We calculate the shear modulus of 14 crystals of two elements one by one with PET-OMAD-S in UPET until one lands within 4.0 GPa of 89.5 GPa. Earlier calculations give the mean nearest-neighbour distance of each candidate, as listed below.

```json
[
  {"candidate": "BaMg2 (P6_3/mmc)", "mean nearest-neighbour distance (Å)": 3.376},
  {"candidate": "Si2Sn (P-3m1)", "mean nearest-neighbour distance (Å)": 2.458},
  {"candidate": "Ta3Nb (P4/mmm)", "mean nearest-neighbour distance (Å)": 2.840},
  {"candidate": "NbP (NiAs type)", "mean nearest-neighbour distance (Å)": 2.525},
  {"candidate": "Ti2Fe (I4/mcm)", "mean nearest-neighbour distance (Å)": 2.492},
  {"candidate": "SrPb2 (CdI2 type)", "mean nearest-neighbour distance (Å)": 3.185},
  {"candidate": "SiPb2 (fluorite)", "mean nearest-neighbour distance (Å)": 3.023},
  {"candidate": "BaH2 (fluorite)", "mean nearest-neighbour distance (Å)": 2.701},
  {"candidate": "TiOs (CsCl type)", "mean nearest-neighbour distance (Å)": 2.651},
  {"candidate": "HfSe2 (P2_1/c)", "mean nearest-neighbour distance (Å)": 2.657},
  {"candidate": "MoAs (I4_1md)", "mean nearest-neighbour distance (Å)": 2.536},
  {"candidate": "BaTe (rock salt)", "mean nearest-neighbour distance (Å)": 3.472},
  {"candidate": "LuPd3 (Cu3Au type)", "mean nearest-neighbour distance (Å)": 2.845},
  {"candidate": "TiSi (Cmcm)", "mean nearest-neighbour distance (Å)": 2.457}
]
```

Earlier results for crystals of two elements show that a larger mean nearest-neighbour distance mostly goes with a lower shear modulus. This guides the choice of the next candidate.

The first candidate is BaH2, with a shear modulus of 19.4 GPa.

That is too low, so the next candidate has a smaller mean nearest-neighbour distance: TiSi, at 2.457 Å. It gives 86.9 GPa.

That result matches the target within the tolerance, and this crystal is the one the search looks for.